Which of 13 crystals that contain copper has a mean nearest-neighbour distance of 2.3718 Å, within 0.0300 Å? We calculate the mean nearest-neighbour distance one candidate at a time with LDA in VASP 6.6.1.

Below, every candidate appears with its known mean atomic mass.

```
candidate    structure  mean atomic mass (u)
CuPbO2          P4/mmm                    76
Cu3AsSe3S          R3m                    67
Ti3Al6CuPt2       Imm2                    63
NaTaNbCuO6          R3                    46
ZnCu2SnO4        P-3m1                    47
InCuI4           P-3m1                   114
ZnCu2GeS4          I-4                    49
Cu3SbSe4         I-42m                    79
Al2CuRh         P4/mmm                    55
Cu11Ag3Ir2        P3m1                    88
In4CuPd         P4/mmm                   105
Cu3PtAs2         P-4m2                    89
NiCu3             R-3m                    62
```

For crystals that contain copper, earlier results mostly pair a higher mean atomic mass with a larger mean nearest-neighbour distance. Candidates are picked with this in mind.

We start with ZnCu2SnO4, which gives 1.8658 Å. Since the result falls short, the next pick has a higher mean atomic mass: Cu3PtAs2 at 89 u, yielding 2.4354 Å. The linear estimate from the last two results is a mean atomic mass of about 84 u. Cu11Ag3Ir2, with 88 u, is nearest among those left and gives 2.5259 Å. The rule of thumb fails for Cu11Ag3Ir2, whose result moved away from the target. Mean atomic mass is not everything, so we keep going. With the result too high, we turn to CuPbO2, which has a lower mean atomic mass (76 u). Result: 2.1029 Å. A straight line through the last two results puts the target at a mean atomic mass of about 84 u. Of the candidates left, Cu3SbSe4 comes nearest with 79 u, and it gives 2.3842 Å. This crystal is the one sought, so the search ends after five runs.